This report follows a search among 11 crystals that contain tungsten. The target is a formation energy of -0.105 eV/atom within 0.020 eV/atom, and we calculate each candidate with PBE in VASP. Earlier calculations give the mean nearest-neighbour distance for each candidate, as the table lists.

```
candidate  structure  mean nearest-neighbour distance (Å)
CrW3Mo2N6       C2/m                                 2.14
Ta3V8W           R3m                                 2.64
V2W3N5         P-6m2                                 2.14
TiNbW2C4        Pmm2                                 2.19
CsW2S6         Fd-3m                                 2.54
ZrRu2W        P4/mmm                                 2.73
WMoS6           Pmma                                 2.22
Ta7WSi2C6         Cm                                 2.15
VW3Si8          Immm                                 2.59
Ti5W3          Im-3m                                 2.76
KW3O9           P6mm                                 2.03
```

Among crystals that contain tungsten, a larger mean nearest-neighbour distance mostly goes with a higher formation energy, according to earlier results. The search uses this to pick candidates.

1. The first candidate is Ta7WSi2C6, and its formation energy comes out at -0.324 eV/atom.
2. We are below the target and move to a larger mean nearest-neighbour distance: TiNbW2C4, at 2.19 Å, yields -0.157 eV/atom.
3. The result is too low, so we move to a crystal with a larger mean nearest-neighbour distance: WMoS6, with 2.22 Å. It gives -0.091 eV/atom.

With this result the crystal matches -0.105 eV/atom, and the search stops after three runs.